Target volume per atom of Si3SnC4 (P3m1): scan over biaxial strain in the (0001) plane

Calculations with PBE in VASP were used to find the biaxial strain in the (0001) plane giving Si3SnC4 (P3m1) a volume per atom of 12.20 Å³, within 0.02 Å³. No runs were possible between or beyond the listed settings, which were 0, +0.75, +1.5 and +2.25 %.

The first run, at +2.25 %, gave 12.37 Å³. The value so far was too high. Since stretching a crystal usually gives it more volume, the next run used +1.5 %, which gave 12.21 Å³. That met the target of 12.20 Å³ within the tolerance, so the search stopped.